Volume per atom of NbCo6W (P4/mmm) against biaxial strain in the (001) plane, aiming for a target value

Runs with PBEsol in VASP 6.6.1 are used to pin down the biaxial strain in the (001) plane at which the volume per atom of NbCo6W (P4/mmm) equals 11.61 Å³, to within 0.02 Å³. Only 0, +1.2, +2.4 and +3.6 % are on offer as run settings.

First run at 0 %: 11.34 Å³. Current result too low. Physically, stretching a crystal usually gives it more volume. That points towards +2.4 %, which returns 11.62 Å³. This meets the target of 11.61 Å³ to within the tolerance, and the search ends. For the record, interpolation gives about +2.31 % as the setting for exactly 11.61 Å³.